**Finding the pressure that gives H12C22SN2O2 (P-1) the wanted band gap**

Task: find the pressure at which the band gap of H12C22SN2O2 (P-1) reaches 1.610 eV, within 0.010 eV. We answer this with SCC-DFTB+LJ calculations in DFTB+. The structures used here come from an earlier relaxation with rVV10, which is another method. The available settings are 0, 1, 2, 3 and 4 GPa. No other values can be used.

We start at 2 GPa. The result is 1.482 eV. Too low. With only one run, the direction is unknown. So we try 3 GPa next and get 1.404 eV. A straight line through the last two points crosses the target near 0.4 GPa. The closest setting we can run is 0 GPa. It gives 1.614 eV. This is close enough to 1.610 eV. We stop after three runs.